### The longitudinal speed of sound of Zn8TeSeS6 (Cm) as a function of share of Zn replaced by Mg, with a search for a target value

For Zn8TeSeS6 (Cm), I want the share of Zn replaced by Mg that puts the longitudinal speed of sound at 5.2 km/s, within 0.1 km/s. The runs use SevenNet-l3i5+D3(BJ) in SevenNet. I can give results for 0, 25, 62.5, 87.5 and 100 % only, since these are the settings at which runs are possible.

The run at 0 % comes first and gives 4.7 km/s. The first run uses the setting at one end of the range and gives a value that is too low. Only settings on one side remain, so 25 % comes next. It gives 4.8 km/s. The last step helped but not enough, so I go on to 62.5 %, which gives 5.0 km/s.

The last two runs, joined by a straight line, point to about 100 %. I take 100 % as the nearest setting and obtain 5.4 km/s. A straight line through the last two runs reaches the target at about 81 %. The nearest available setting is 87.5 %, which gives 5.2 km/s. This is within the tolerance, so I stopped after five runs.